The aim is to find the pressure at which Ga6In2Se5S3 (P3m1) attains a mean nearest-neighbour distance of 2.459 Å (tolerance 0.001 Å). Calculations with PET-OMat-S+D3(BJ) in UPET are used to answer this. The admissible settings are limited to 0, 0.5, 1 and 1.5 GPa.

Starting at 0 GPa, the value obtained is 2.475 Å.

At this stage the result is too high. It is known that pressure usually brings the atoms closer together. The search therefore moves to 0.5 GPa, where the value is 2.470 Å.

The straight line through the previous two results meets the target at about 1.60 GPa. Taking the nearest available setting, 1.5 GPa, the value obtained is 2.459 Å.

With this result inside the tolerance, the search stops.

All runs are summarised in the following table in chronological order.

```
pressure (GPa)  mean nearest-neighbour distance (Å)
0                                             2.475
0.5                                           2.470
1.5                                           2.459
```